At what biaxial strain in the (001) plane does the volume per atom of Mo2SeS3 (P2_1/m) come to 18.917 Å³ (within 0.070 Å³)? To find out, we ran r2SCAN+D3(BJ) calculations in VASP 6.6.1. Only a fixed set of settings is available for runs, namely -2.4, -1.2, 0, +1.2 and +2.4 %.

We start at 0 % and get 18.554 Å³.

So far the result is too low. The physics helps here: stretching a crystal usually gives it more volume. Following that, we go to +1.2 %, which gives 18.909 Å³. The target of 18.917 Å³ is met within the tolerance, and the search ends here.